The task was to identify, among 8 crystals of space group I-4, a crystal with a minimum direct gap of 2.8 eV ± 0.1 eV. I calculated candidates one by one using PBEsol in VASP.

From earlier calculations I already have the volume per atom for every candidate, as shown in the following table.

```
candidate   volume per atom (Å³)
LaHf2TaO8                  12.06
SiPbS4                     25.42
YGaIn2N4                   14.90
ZnCuAgSiS4                 18.84
ScCdSbS4                   26.53
ZnAgPS4                    21.37
ZnAlGaS4                   20.37
BAsO4                      11.61
```

Earlier results for crystals of space group I-4 show that those with a larger volume per atom mostly have a smaller minimum direct gap. I use this to guide the choice.

I began with ZnAgPS4, whose minimum direct gap I calculated as 2.4 eV. Since the value falls short of the target, I took ZnAlGaS4, whose volume per atom is smaller at 20.37 Å³. The result was 2.8 eV. With this result inside the tolerance, I have found the crystal, after two runs.